To find which of 11 barium-doped crystals reaches a change in volume per atom of 4.8 % within 0.3 %, the candidates are calculated one after another with VASP 6.6.1 at the PBEsol level.

The distance to the site's neighbours of each candidate is known from earlier calculations and is listed in the following table.

| candidate | crystal structure | defect | mean distance to neighbours (Å) |
|---|---|---|---|
| Rb2ZnNiCl6 | P-3m1 | Ba-doped, cell of 30 atoms | 3.41 |
| NaF | rock salt | Ba-doped, cell of 32 atoms | 2.51 |
| MgO2 | Pa-3 | Ba-doped, cell of 48 atoms | 2.53 |
| K3Au3Sb2 | R-3m | Ba-doped, cell of 32 atoms | 3.64 |
| LaAlTe3 | I-4m2 | Ba-doped, cell of 25 atoms | 3.32 |
| Rb2Ca2SbAs | P4mm | Ba-doped, +1.5% biaxial strain in the (001) plane, cell of 24 atoms | 4.02 |
| K2NaCl3 | P-3m1 | Ba-doped, cell of 24 atoms | 3.07 |
| SrYCoO4 | I4mm | Ba-doped, cell of 35 atoms | 2.67 |
| Rb2Pt3S4 | Fmmm | Ba-doped, cell of 36 atoms | 3.74 |
| SrTiO3 | I4/mcm | Ba-doped, cell of 40 atoms | 2.79 |
| SrSi2 | I4_1/amd | Ba-doped, cell of 30 atoms | 3.31 |

Since earlier results for barium-doped crystals show that those with a larger distance to the site's neighbours mostly have a smaller change in volume per atom, the distance to the site's neighbours of each candidate offered a guide to where its change in volume per atom would lie.

The first candidate is Ba-doped Rb2ZnNiCl6, whose change in volume per atom comes out as −2.6 %.

Too low a result leads next to Ba-doped NaF, whose distance to the site's neighbours of 2.51 Å is smaller, and the calculation gives 10.5 %.

The linear estimate points to a distance to the site's neighbours of about 2.90 Å, and among the crystals still available Ba-doped SrTiO3, at 2.79 Å, lies closest. It gives 0.9 %.

On a linear estimate from the two latest results, the target corresponds to a distance to the site's neighbours of roughly 2.68 Å, so Ba-doped SrYCoO4 (2.67 Å), the closest of those left, is calculated next and yields 1.3 %.

Since the target is undershot, the next candidate is Ba-doped MgO2, whose distance to the site's neighbours is smaller at 2.53 Å, and it returns 4.7 %.

This value matches the target of 4.8 % within the tolerance, so this crystal is the one sought.